**Tuning the biaxial strain in the (001) plane to reach a chosen minimum direct gap in PtS (P4_2/mmc)**

Take PtS (P4_2/mmc). We change its biaxial strain in the (001) plane until the minimum direct gap is 0.24 eV, within 0.01 eV. The calculations are AM05, done in SIESTA. The catch is that runs exist for -3, -2, -1 and 0 % and for nothing in between.

The first run is at 0 %. It gives 0.30 eV.

With the extreme setting yielding an excessive value in the first run, the remaining candidates all lie on a single side. The subsequent calculation at −2 % returns 0.24 eV.

That is close enough to the target. The search took two runs.